Question: which of 11 crystals that contain indium reaches an effective electron mass of 0.08 mₑ, to within 0.01 mₑ? Candidates are run one after another with SCAN in VASP. These calculations start from structures that were relaxed with PBEsol beforehand.

Earlier calculations have already provided the minimum direct gap for all candidates. They are:

| candidate | minimum direct gap (eV) |
|---|---|
| AlIn2Sb2P (I-4m2) | 0.472 |
| Al2Ga3InN6 (Cm) | 2.104 |
| MgAlInO4 (R3m) | 3.412 |
| NaInO2 (R-3m) | 2.644 |
| Sc5InN6 (C2/m) | 1.923 |
| AlInAs2 (Pmn2_1) | 1.000 |
| LuGa2InO6 (P-3m1) | 2.732 |
| GaIn3O6 (R3) | 2.068 |
| Al2Ga2InSb5 (Imm2) | 0.425 |
| InAlSb2 (Pmn2_1) | 0.630 |
| AlGa2InO6 (P-3m1) | 2.793 |

In earlier results for crystals that contain indium, the ones with a larger minimum direct gap have mostly had a larger effective electron mass too. We use this to pick the next candidate.

1. The search begins with GaIn3O6, at 0.19 mₑ.
2. Since that is too high, we pick AlInAs2, whose minimum direct gap is smaller at 1.000 eV. Its result is 0.08 mₑ.

That fits, so the search stops with this crystal.